At which biaxial strain in the (11-20) plane does the in-plane stress of Ag (hcp) equal 2.075 GPa, within 0.200 GPa? PBEsol calculations in GPAW are used to answer this. Runs are available at -1.5, -0.75, +0.75 and +1.5 % and at no intermediate or further settings.

A first run at -0.75 % results in -1.256 GPa. The result so far is too low. Since more stretching needs more tensile stress, the next run used +1.5 %, which gave 2.131 GPa. The result is within the tolerance, which ends the search. In total, two runs were needed. An interpolation between the runs gives about +1.463 % for exactly 2.075 GPa.